Solving for the pressure at which InAgPBr (P2/m) reaches a target lattice parameter a

The question is at which pressure the lattice parameter a of InAgPBr (P2/m) reaches 6.8108 Å. A tolerance of 0.0090 Å is allowed. Calculations with PET-OMAD-S in UPET answer it. The available settings are 0, 1.5, 3 and 6 GPa. No others can be used.

A run at 6 GPa comes first. It returns 6.6852 Å. The value so far is too low. We know that pressure usually shortens the lattice parameters. The next setting is therefore 1.5 GPa. It gives 6.8118 Å. The result is close enough to 6.8108 Å. No further run is needed.